Using MACE 0.3.16 with MACE-MPA-0, a series of runs for NiO (rock salt) was made to locate the biaxial strain in the (110) plane that gives an in-plane stress of 3.309 GPa to within 0.600 GPa. At -1.6, -0.8, +0.8 and +1.6 %, and at no other setting, runs could be performed.

The search begins at -1.6 %, where the result is -6.186 GPa.

So far the result is too low, and more stretching needs more tensile stress. The search therefore moves to +0.8 %, where the value is 3.183 GPa.

That is close enough to 3.309 GPa, and the search concludes after two runs.